# GaAl3N4 (P3m1) and the biaxial strain in the (0001) plane needed for a target maximum zone-centre phonon frequency without LO shift

We look for the biaxial strain in the (0001) plane that brings the maximum zone-centre phonon frequency without LO shift of GaAl3N4 (P3m1) to 778.50 cm⁻¹, within 2.00 cm⁻¹, using PBEsol calculations in VASP. Only the settings -1.5, 0, +1.5 and +3 % are available for calculation.

We start at -1.5 % and obtain 822.51 cm⁻¹. No setting lies past the first one, and that first run gives a value that is too high. The search therefore turns to the remaining side and tries +1.5 %, which produces 792.09 cm⁻¹. Fitting a straight line to the last two runs, we expect the target at about +2.8 %. The run at +3 %, the nearest setting, returns 779.48 cm⁻¹. This one is within the tolerance, and the search finishes.